Films that contain lithium: selection by ionisation energy

The aim is to find, among 16 films that contain lithium, one with an ionisation energy of 6.587 eV within 0.100 eV. Candidates are calculated one at a time with PBE in the unnamed plane-wave code. Values of band gap from prior calculations are available for all candidates:

| candidate | crystal structure | film | band gap (eV) |
|---|---|---|---|
| LiCuS(11-20) | P6_3/mmc | 3.9 Å | 2.4 |
| LiTaO3(11-20) | R3c | 7.8 Å | 3.2 |
| Li2CrO3(010) | Cc | 8.4 Å | 0.1 |
| Li5Zn7Cu2P7(110) | – | 14 Å, Cu at the surface | 0.6 |
| Li5Zn7Ag2P7(110) | – | 14 Å, Ag at the surface | 0.6 |
| Li2ClF(11-20) | P3m1 | 10.7 Å | 5.6 |
| Li2NbBiO6(11-20) | R-3 | 5.3 Å | 1.1 |
| Li4CdP2(11-20) | R-3m | 10.9 Å | 0.9 |
| LiLa2RuO6(010) | P2_1/c | 8.7 Å | 0.5 |
| LiSiNO(100) | Pca2_1 | 13.1 Å | 3.6 |
| BaLi2GeS4(100) | I-42m | 10.0 Å | 2.3 |
| CaLiAs(10-10) | P-62m | 6.2 Å | 0.6 |
| SrLiSbS3(001) | P2_1/c | 12.1 Å | 1.8 |
| LiMgP(10-10) | P-62m | 17.0 Å | 0.4 |
| LiBr(001) | rock salt | 8.3 Å | 4.8 |
| Li2TaSbO6(11-20) | R-3 | 7.8 Å | 2.1 |

Earlier results for films that contain lithium show that those with a larger band gap mostly have a higher ionisation energy. This guides the choice of candidates.

1. The calculation for LiMgP(10-10), the first candidate, gives an ionisation energy of 3.812 eV.
2. The result falls short of the target, so the search turns to a larger band gap. With LiSiNO(100), whose band gap is 3.6 eV, the value is 5.961 eV.
3. By a linear estimate from the last two results, the target corresponds to a band gap of about 4.5 eV. The nearest remaining candidate is LiBr(001), at 4.8 eV. It gives 6.605 eV.

This lies within the tolerance of the target, and the crystal is the one looked for. The search ends after three runs.